Finding the strain along [11-20] under uniaxial stress that gives SiC (P6_3mc) a chosen volume per atom

At what strain along [11-20] under uniaxial stress does the volume per atom of SiC (P6_3mc) reach 9.984 Å³, within 0.020 Å³? Calculations with Tersoff in LAMMPS answer this. Calculations can be done for -3, -1.5, 0, +1.5 and +3 % and for no other setting.

Start at 0 %. This gives 10.085 Å³. The value so far is too high. Since stretching a crystal usually gives it more volume, the next setting is -1.5 %. It gives 9.974 Å³. This meets the target, 9.984 Å³, within the tolerance. The search took two runs.